Calculations with TASK, performed in GPAW 26.7.0, are used to find the pressure at which LiZnAs (half-Heusler) has a minimum direct gap of 2.383 eV, allowing a deviation of 0.020 eV. All structures had first been relaxed using r2SCAN, and these calculations start from the relaxed geometries. Calculations are available only at the settings 0, 1.5, 3, 4.5 and 6 GPa.

Starting at 0 GPa, the calculation produces 1.931 eV. The result of the first run, made at an end of the range, is too low. Only settings on one side are left, and 1.5 GPa comes next, giving 2.061 eV.

The last step went in the right direction but not far enough, so the next run is made further on, at 3 GPa. It gives 2.180 eV. A linear estimate from the last two results places the target near 5.6 GPa. The closest setting that can be used is 6 GPa, and it yields 2.397 eV. This is close enough to the target of 2.383 eV, and the search stops.